At which pressure does the density of RuAs2 (Pnnm) reach 8.486 g/cm³, within 0.030 g/cm³? Calculations with MACE-MPA-0 in MACE answer this. Calculations are available only at the following settings: 0, 4, 8 and 16 GPa.

A first calculation at 0 GPa yields 8.123 g/cm³. So far the result is too low. It is known that pressure raises the density. The search therefore continues with 4 GPa and obtains 8.318 g/cm³.

From the last two runs, a linear estimate gives about 7.4 GPa. The closest available setting, 8 GPa, yields 8.491 g/cm³. This lies within the tolerance of the target, so the search ends after three runs.